## Adjustment of strain along [11-20] under uniaxial stress for a prescribed maximum zone-centre phonon frequency without LO shift of SiGe (P3m1)

Sought: the strain along [11-20] under uniaxial stress that gives SiGe (P3m1) a maximum zone-centre phonon frequency without LO shift of 469.5 cm⁻¹, within 0.8 cm⁻¹. All runs were made with PBEsol in GPAW. No settings other than 0, +1.2, +2.4 and +3.6 % were considered in the calculations.

The value obtained in the first run, at 0 %, is 478.3 cm⁻¹. A value that was too high was obtained in the first run, which used one of the two extreme settings. The remaining candidates all lay on one side, and +2.4 % was taken next. The result was 472.0 cm⁻¹. By a linear estimate from the last two runs, the target lies at about +3.4 %. The run is made at the nearest available setting, +3.6 %, and gives 468.1 cm⁻¹. The closest result, 468.1 cm⁻¹, was obtained with +3.6 %, but it lies outside the tolerance, as does the result for the other neighbouring setting. Of the two settings, +2.4 % and +3.6 %, neither reaches 469.5 cm⁻¹, which lies between their results. Linear interpolation gives about +3.2 %.

For reference, all runs are collected below in the order in which they were performed.

| strain (%) | max. phonon at Γ, no LO shift (cm⁻¹) |
|---|---|
| 0 | 478.3 |
| 2.4 | 472.0 |
| 3.6 | 468.1 |